Here, 10 crystals that contain nitrogen are candidates. One of them should have a minimum direct gap of 1.8 eV, within 0.1 eV. The candidates are calculated one by one with G0W0@PBE, using VASP. Before these calculations, the structures had been relaxed with PBE.

The mean atomic mass of each candidate is available beforehand. It is shown here.

```
candidate    structure  mean atomic mass (u)
ScAl3N4          P-43m                  22.7
CaMgHN          I4_1md                  19.8
ScAl3B2N6         P3m1                  19.3
InAlN2           P-4m2                  42.5
GaAlN2           P-4m2                  31.2
YAlGaN3           Imm2                  37.9
ScGa2N3         P6_3mc                  37.7
TaNbAl2N4O2         P1                  41.6
Sc2AlInN4         Pmmm                  36.0
Al2GaN3           Immm                  27.6
```

The choice is guided by earlier results for crystals that contain nitrogen. In these, a higher mean atomic mass mostly went with a smaller minimum direct gap. For ScGa2N3, taken first, a minimum direct gap of 3.0 eV is found. This is too high. So a crystal with a higher mean atomic mass is taken next: InAlN2, with 42.5 u. It gives 1.9 eV. This crystal is accordingly the one looked for, and no further crystals are examined.